Target density of states near the Fermi level: candidates among crystals that contain tantalum

The task is to find a density of states near the Fermi level of 0.43 states/eV per atom, within 0.02 states/eV per atom, among 9 crystals that contain tantalum. Candidates are calculated one at a time using PBE in VASP. Earlier calculations already provide the mean nearest-neighbour distance for every candidate, listed here.

| candidate | structure | mean nearest-neighbour distance (Å) |
|---|---|---|
| TaCo6Mo | P-6m2 | 2.4846 |
| TaCu2Ru | P4/mmm | 2.6162 |
| Ta2WMoP4 | Pm | 2.4760 |
| Zr3TaC4 | R-3m | 2.3057 |
| Ta4Ge3 | R3m | 2.8145 |
| TaW | Amm2 | 2.7610 |
| CaTaPd4P4 | C2/m | 2.3999 |
| Ta2WGe6 | C222 | 2.6613 |
| Ta2NbC3 | P-3m1 | 2.2329 |

In earlier results for crystals that contain tantalum, the mean nearest-neighbour distance and the density of states near the Fermi level mostly rose together, with a larger mean nearest-neighbour distance matching a higher density of states near the Fermi level. This informs which candidate comes next. Starting with CaTaPd4P4, we obtain 0.26 states/eV per atom. To raise the value, the next candidate has a larger mean nearest-neighbour distance. This is TaCo6Mo at 2.4846 Å, giving 1.03 states/eV per atom. From the last two results, a linear estimate points to a mean nearest-neighbour distance of roughly 2.4186 Å. Among those left, Ta2WMoP4 is closest with 2.4760 Å. It returns 0.47 states/eV per atom. The search ends without a match. From the results so far and the rule that guided the search, the wanted crystal should have a mean nearest-neighbour distance between 2.3999 Å and 2.4760 Å, but none of the untried candidates lies in that range. The closest result was that of Ta2WMoP4, at 0.47 states/eV per atom.